For Ba2ZrRuO6 (P4/mmm), which pressure gives a lattice parameter a of 4.1371 Å within 0.0030 Å? Calculations with PET-OMat-S in UPET 0.3.1 decide. Restriction: the setting is limited to 0, 1.5, 3, 4.5 and 6 GPa.

Starting at 0 GPa: 4.1502 Å. Result so far: too high. Known relation: pressure usually shortens the lattice parameters. Next setting accordingly: 1.5 GPa. Value: 4.1359 Å. That meets the target of 4.1371 Å within the tolerance, so no further run is needed.